The aim is to find the share of Al replaced by Ge at which AlSb (wurtzite) has a lattice parameter a of 4.3951 Å, to within 0.0008 Å. Each trial setting is calculated with MACE-MPA-0 using MACE. Runs are available at 0, 5.56, 12.5 and 25 % and at no other settings.

Starting at 25 %, we get a result of 4.4188 Å.

With the first run at a limit of the range and its value too high, the remaining choices all lie on one side. The run at 5.56 % yields 4.3929 Å.

The target is bracketed by the runs at 5.56 % and 25 %. A run at 12.5 %, in between, gives 4.3948 Å.

The result is close enough to the target of 4.3951 Å, and no further runs are needed.